# Search over biaxial strain in the (001) plane for a target density in AlPTe2S2 (C2)

The aim here is to find the biaxial strain in the (001) plane at which AlPTe2S2 (C2) has a density of 3.725 g/cm³, within 0.010 g/cm³. The density was calculated with PBE+D3(BJ) in GPAW 26.7.0. Runs could be performed only at -1.5, 0, +1.5 and +3 %.

The search begins at 0 %, with a result of 3.694 g/cm³.

At this point the value is too low. It is known that stretching a crystal usually lowers its density. Following this, we chose -1.5 %, which gives 3.745 g/cm³.

Settings -1.5 % and 0 % are adjacent, and their results enclose the target of 3.725 g/cm³. Neither is close enough, however. The best available choice is -1.5 %, which gives 3.745 g/cm³. Drawing a straight line between the two results, one would expect the target near -0.9 %.